This search uses LDA in CP2K 2026.2 to calculate the volume per atom of 12 crystals of space group P3m1, one at a time, until one comes to 24.536 Å³ within 0.600 Å³.

Each candidate's mean atomic mass is already available. Here they are.

<table>
<tr><th>candidate</th><th>mean atomic mass (u)</th></tr>
<tr><td>TiGe3O8</td><td>33</td></tr>
<tr><td>Mo2TeSe2S</td><td>85</td></tr>
<tr><td>VGe2SbTe5</td><td>106</td></tr>
<tr><td>InGeSb3Te7</td><td>120</td></tr>
<tr><td>ScGaN2</td><td>36</td></tr>
<tr><td>PN2Cl</td><td>24</td></tr>
<tr><td>BiSbS2</td><td>99</td></tr>
<tr><td>MgZn2CdO4</td><td>41</td></tr>
<tr><td>Al4SbAsN2</td><td>42</td></tr>
<tr><td>Al2InBSb4</td><td>83</td></tr>
<tr><td>MgCdSeS</td><td>62</td></tr>
<tr><td>MgCd2S3</td><td>58</td></tr>
</table>

For crystals of space group P3m1, earlier data suggest the mean atomic mass and the volume per atom mostly rise together: a higher mean atomic mass usually means a larger volume per atom. This steers the search. Candidate one is Al4SbAsN2, and it gives 15.715 Å³. The result is below the target. Moving to a higher mean atomic mass, we try Mo2TeSe2S (85 u), which gives 20.097 Å³. Too low, so the next pick has a higher mean atomic mass. That is BiSbS2, at 99 u, and it comes out at 24.840 Å³. That is a match, which ends the search after three runs.